### Adjusting biaxial strain in the (001) plane to bring In2Ag9Au (Cmmm) to a target density

Aim of these runs: find the biaxial strain in the (001) plane at which the density of In2Ag9Au (Cmmm) comes to 10.489 g/cm³ within 0.008 g/cm³. Method: PBE, program: VASP. I can only run the calculations at -1.2, 0, +1.2 and +2.4 %.

Starting point: 0 %, giving 10.398 g/cm³.

Stretching a crystal usually lowers its density. With the current value too low, that points me to −1.2 %, and the run there gives 10.489 g/cm³. This is close enough to 10.489 g/cm³, and the search ends.